The task is to find, among 13 crystals of two elements, a crystal whose longitudinal speed of sound is 6.097 km/s within 0.100 km/s. Each candidate is calculated in turn with MACE-MPA-0, using MACE. Earlier calculations give the mean nearest-neighbour distance of each candidate:

| candidate | structure | mean nearest-neighbour distance (Å) |
|---|---|---|
| MoB2 | I4_1/amd | 1.9649 |
| FeCu | I4_1/amd | 2.5533 |
| Zr3C | R-3c | 2.2967 |
| FeSi | CsCl type | 2.3638 |
| Ti5Ni3 | P4/mmm | 2.6158 |
| MgS | wurtzite | 2.4657 |
| Co2Cu | P-3m1 | 2.4808 |
| PtW3 | Cu3Au type | 2.8121 |
| FePd | WC type | 2.6894 |
| Co6Pd | C2/m | 2.4742 |
| WO3 | P4/nmm | 1.8863 |
| HfIr3 | Cu3Au type | 2.8089 |
| V7Ni | I4/mmm | 2.5431 |

Earlier results for crystals of two elements show that those with a larger mean nearest-neighbour distance mostly have a lower longitudinal speed of sound. This guides the choice of the next candidate.

First comes FeCu, whose longitudinal speed of sound is 5.195 km/s. Too low, so we move to a smaller mean nearest-neighbour distance. For Zr3C, with 2.2967 Å, the result is 5.336 km/s. The result is too low. With a smaller mean nearest-neighbour distance of 1.9649 Å, MoB2 is next and gives 8.127 km/s. The search ends without a match. From the results so far and the rule that guided the search, the wanted crystal should have a mean nearest-neighbour distance between 1.9649 Å and 2.2967 Å. None of the untried candidates falls in that range. The closest result is that of Zr3C, with 5.336 km/s.